Out of 12 crystals of space group Cc that contain selenium, we wanted the one whose mean nearest-neighbour distance is 2.7745 Å, give or take 0.0100 Å. Each candidate was calculated in turn with PET-OMat-S, using UPET 0.3.1.

The table below gives the mean atomic mass of each candidate, which was known in advance.

```
candidate  mean atomic mass (u)
BeCd2Se3                     78
ScAgSeS                      66
Na3BSe2S                     39
Cd4Te3Se                    114
GaAgSeS                      72
Cu2SiSe3                     65
AlAgTeSe                     85
AlAgSeS                      61
MgCd2Se3                     81
AlGaSe3                      67
InCuSeS                      72
BaSeS                        83
```

A helpful pattern from earlier work on crystals of space group Cc that contain selenium is that those with a higher mean atomic mass mostly have a larger mean nearest-neighbour distance. We can use that to decide which candidate to try. The search begins with GaAgSeS. Its mean nearest-neighbour distance is 2.4116 Å. The result is below the target. I therefore moved to a crystal with a higher mean atomic mass, namely Cd4Te3Se (114 u), which gives 2.7813 Å. That is close enough to 2.7745 Å, so the search stops with this crystal.